### Matching the density of MgO (wurtzite) to a goal through the biaxial strain in the (11-20) plane

At what biaxial strain in the (11-20) plane does the density of MgO (wurtzite) come to 2.96 g/cm³, within 0.01 g/cm³? Calculations with SCAN in VASP 6.6.1 answer this. The available settings are limited to -3, -1.5, 0, +1.5 and +3 %.

At +1.5 %, the first calculation yields 2.83 g/cm³. Our current value is too low, and stretching a crystal usually lowers its density. The search therefore moves to −1.5 %, which gives 2.92 g/cm³. A straight line through the last two runs reaches the target at about −2.8 %. The nearest setting available is −3 %, which gives 2.95 g/cm³. This is close enough to the target, and no further runs are needed.